## Which biaxial strain in its plane brings CdI2 (single layer) to the wanted electron affinity

The question was at which biaxial strain in its plane the electron affinity of CdI2 (single layer) reaches 3.91 eV, within 0.01 eV. I answered it with PBEsol calculations in Quantum ESPRESSO 7.5. The setup allows runs at 0, +1, +2 and +3 %, but not at any other setting.

I started at 0 %, which gave 3.86 eV. After the first result came back too low at an end of the range, the search could only go one way. +1 % was next in line and returned 3.89 eV. Going by a straight line through the last two points, about +1.7 % should hit the target. The nearest setting, +2 %, gave 3.92 eV. Since that falls inside the tolerance, no further runs were needed. In total it took three runs.